### Locating a target Young's modulus among crystals with the half-Heusler structure

Here the task is to find, among 15 crystals with the half-Heusler structure, a crystal with a Young's modulus of 110 GPa, within 8 GPa. The Young's modulus is calculated in VASP 6.6.1 with PBE, candidate by candidate. Previous calculations provide the volume per atom for all candidates.

\begin{tabular}{lr}
\hline
candidate & volume per atom (Å³) \\
\hline
HfPtGe & 19.585 \\
TiFeTe & 16.946 \\
MgCuSb & 20.361 \\
AlInPd & 20.095 \\
LuPtBi & 24.699 \\
YPdBi & 25.397 \\
ScPtSb & 21.756 \\
MgPtSb & 21.345 \\
KInSn & 34.926 \\
KNaSe & 33.096 \\
LaOF & 15.961 \\
SrCuSb & 26.424 \\
TiNiSi & 14.438 \\
TiPtGe & 17.892 \\
VCoSi & 13.246 \\
\hline
\end{tabular}

Since earlier results for crystals with the half-Heusler structure mostly pair a larger volume per atom with a lower Young's modulus, the candidates are chosen accordingly.

The calculation for the first candidate, KNaSe, yields 18 GPa. To raise the value, a crystal with a smaller volume per atom is needed. YPdBi, with 25.397 Å³, gives 96 GPa. A linear estimate from the last two results places the target near a volume per atom of 24.015 Å³. The closest remaining candidate is LuPtBi, at 24.699 Å³, which yields 106 GPa. It is thus the crystal that was looked for.